We want the pressure at which La2ScFeO6 (P4/mmm) has a volume per atom of 11.7 Å³, within 0.1 Å³. To find it, runs are made with PBEsol in VASP. Calculations can be run only at the following settings: 0, 5, 10 and 20 GPa.

A first calculation at 0 GPa yields 12.0 Å³. The value so far is too high. Since pressure lowers the volume per atom, the next setting to try is 5 GPa, which gives 11.7 Å³. The result falls within the tolerance, so no further runs are needed. In all, two runs were made.